At which biaxial strain in the (0001) plane does AlN (wurtzite) have a minimum optical phonon frequency of 236.73 cm⁻¹, to within 0.70 cm⁻¹? We address this with LDA calculations in GPAW 26.7.0. The set of possible settings was limited to -2.4, -1.6, -0.8 and 0 %.

A first calculation at 0 % returns 238.34 cm⁻¹. Since the first setting lies at one end of the range, a result that is too high leaves only one side open. The search moves to -0.8 %. This run gives 234.75 cm⁻¹. Neither -0.8 % nor 0 % gives a result within the tolerance. Their results lie on opposite sides of the target of 236.73 cm⁻¹. The closest value is 238.34 cm⁻¹, from 0 %. Linear interpolation between them gives approximately -0.36 %.